Calculations with HSE06, run in VASP 6.6.1, are used to locate the biaxial strain in the (111) plane at which the mean nearest-neighbour distance of BeSe (zinc blende) comes to 2.2108 Å, with a tolerance of 0.0020 Å. Calculations are available at -3, -2, -1 and 0 % and at no other settings.

Starting at -2 % gives a value of 2.1961 Å.

The value so far is too low. Since stretching a crystal usually moves its atoms apart, the next setting is -1 %, which gives 2.2114 Å. With 2.2114 Å at -1 %, the target of 2.2108 Å is reached within the tolerance. The search took two runs.